This protocol describes a search for the share of Ge replaced by Sn at which the mean nearest-neighbour distance of Ge (diamond) equals 2.494 Å within 0.020 Å. All runs use PBE in the unnamed plane-wave code. The runs can only be carried out at the following settings: 0, 25, 50, 75 and 100 %.

Run 1 is made at 75 %. Result: 2.760 Å.
This is too high, and one point alone does not tell us which way to move. The second run, at 25 %, gives 2.567 Å.
The last two runs, joined by a straight line, point to roughly 6 %. At 0 %, the nearest setting available, the result is 2.495 Å.
Since this value is within the tolerance, we stop here, after three runs.